**Candidates from crystals of space group P2/m with a required volume per atom**

Among 12 crystals of space group P2/m, one with a volume per atom of 21.53 Å³ (tolerance 0.40 Å³) is sought. Candidates are calculated one after the other with r2SCAN+D3(BJ) in VASP 6.6.1. To guide the choice, the table below gives the known mean atomic mass of every candidate.

```
candidate   mean atomic mass (u)
TiPtSe4                     93.1
ZrSnTe4                    120.1
TiSn3Se8                    86.3
SiSeS                       46.4
GeSeS                       61.2
ZrHfNb2Se8                  90.6
HfPtSe4                    114.9
GeSn3Se8                    88.4
Ti2TaReS8                   59.9
GaCuI4                     106.8
TaPtSe4                    115.3
ZrPtSe4                    100.4
```

Earlier results for crystals of space group P2/m show that those with a higher mean atomic mass mostly have a larger volume per atom. This guides the choice of the next candidate.

We start with TiSn3Se8, which gives 25.41 Å³. That is above the target, so we choose GeSeS, whose mean atomic mass of 61.2 u is lower. It gives 21.30 Å³. This is the crystal that was looked for, so the search ends here.